## Matching a desired defect formation energy among gallium vacancies

Calculations with PET-OMat-S+D3(BJ) in UPET, one candidate at a time, are used to find which of 11 gallium vacancies has a defect formation energy of 3.263 eV, allowing 0.090 eV.

What earlier calculations tell us about the outward shift of the neighbours of the candidates is summarised in this table.

| candidate | crystal structure | defect | mean outward shift of neighbours (Å) |
|---|---|---|---|
| Al3Ga3AsP5 | P3m1 | Ga vacancy (site 3 of 3), cell of 35 atoms | -0.2 |
| Al3Ga2AsP4 | R3m | Ga vacancy (next to 3 As and 1 P), cell of 29 atoms | -0.3 |
| GaCuI4 | I-4 | Ga vacancy, cell of 29 atoms | -0.3 |
| GaAlSb2 | P3m1 | Ga vacancy (site 2 of 3), cell of 35 atoms | -0.3 |
| Ga4SeS3 | P3m1 | Ga vacancy (site 3 of 4), cell of 31 atoms | -0.1 |
| Ga4Se3S | R3m | Ga vacancy (site 3 of 4), cell of 31 atoms | -0.6 |
| AlGaInP3 | C2 | Ga vacancy (site 1 of 2), cell of 35 atoms | -0.3 |
| CsGaS2 | C2/c | Ga vacancy, cell of 31 atoms | -0.1 |
| AlGa2In2P5 | R3m | Ga vacancy (site 1 of 2), cell of 29 atoms | -0.2 |
| AlGa3Sb4 | Pmm2 | Ga vacancy (site 2 of 2), cell of 31 atoms | -0.4 |
| GaInSb2 | P-4m2 | Ga vacancy (site 1 of 2), cell of 23 atoms | -0.4 |

For gallium vacancies, previous calculations show that those with a larger outward shift of the neighbours usually also have a higher defect formation energy, and the search makes use of this trend.

The search starts with the Ga vacancy in GaInSb2, which gives 1.956 eV. The value lies below the target. A larger outward shift of the neighbours is needed, and the Ga vacancy in Al3Ga3AsP5, with -0.2 Å, gives 4.183 eV. That is too high, so the next candidate should have a smaller outward shift of the neighbours: the Ga vacancy in GaCuI4, with -0.3 Å. It gives 3.209 eV. The result sits close enough to the target to settle the matter, and the search ends with this crystal after three runs.